For Ca2PI (R-3m) I look for the share of P replaced by As at which the lattice parameter c comes to 21.9870 Å, within 0.0030 Å, using PBEsol calculations in VASP. I can only run the calculation at 0, 33.3, 66.7 and 100 %, so I will restrict the search to these settings.

My first calculation is at 66.7 %. It gives 22.0341 Å. So far the result is too high, but one point alone does not show the direction. At 0 % I obtain 21.9880 Å. This is near enough to 21.9870 Å, and the search is finished.